### Finding the biaxial strain in the (001) plane that gives MgAg2SiS4 (I-4) a target volume per atom

Goal: a volume per atom of 21.215 Å³ for MgAg2SiS4 (I-4), within 0.020 Å³, by varying the biaxial strain in the (001) plane. All runs use PBEsol in VASP 6.6.1. The available settings are 0, +1.5, +3 and +4.5 %. Runs at other settings are not possible.

Run 1 at 0 %: 21.043 Å³.

With the value too low, the search moves toward +1.5 % because stretching a crystal usually gives it more volume. That run gives 21.206 Å³.

This is within the tolerance, so the search ends.